Calculations with PBE in VASP were used to find the strain along [110] under uniaxial stress at which Si2GeSn (P-4m2) has a uniaxial stress of -1.39 GPa, within 0.10 GPa. No setting other than -1.6, -0.8, +0.8 and +1.6 % is accessible to the calculations.

The first run, at +0.8 %, gave 0.67 GPa.

So far the result is too high. It is known that more stretching needs more tensile stress. The search therefore moves to -1.6 %. There the value is -1.34 GPa. This meets the tolerance. In total, the search required two runs.